This study searches for the pressure that brings the band gap of SrS (rock salt) to 3.863 eV, to within 0.020 eV, using G0W0@LDA calculations in ABINIT 10.8.3. The geometries of the crystals come from an earlier relaxation with PBEsol. Only the settings 0, 2, 4, 6 and 8 GPa were available for the runs.

We start at 0 GPa, where the calculation yields 4.052 eV. The opening run sat at one end of the available settings, and the value it produced was too high. The remaining candidates all lie on one side, so 4 GPa comes next. Its result is 3.861 eV. That value is close enough to the target of 3.863 eV, and no further runs are needed. Between the runs, the value would equal 3.863 eV exactly at roughly 3.96 GPa, by interpolation.